The aim is to find, among 13 crystals of space group P3m1, a crystal with a minimum optical phonon frequency of 193 cm⁻¹, accepted within 6 cm⁻¹. Each candidate is calculated separately with AM05, using SIESTA.

The table below lists the volume per atom of each candidate, taken from earlier calculations.

```
candidate    volume per atom (Å³)
Li3LaAsP                   18.311
MgGeN2                     12.272
MgCd3Te2Se2                31.370
AlGaInAs3                  24.941
MgSiP2                     21.610
InBN2                      10.527
CdCuS2                     20.800
MgZn3O4                    11.986
Zn6Se5S                    22.008
Pb2TeSe                    40.095
ScBN2                       9.990
AlGaInSb3                  31.257
Zn2HgS3                    21.822
```

In earlier results for crystals of space group P3m1, the minimum optical phonon frequency mostly falls as the volume per atom rises, so that a larger volume per atom goes with a lower minimum optical phonon frequency. The candidates are chosen accordingly.

For the first candidate, InBN2, the calculation gives 185 cm⁻¹.

The last result falls short of the target, so ScBN2 is calculated next, with a smaller volume per atom of 9.990 Å³. It gives 193 cm⁻¹.

This value matches 193 cm⁻¹ within the tolerance, so this crystal is the one that was looked for.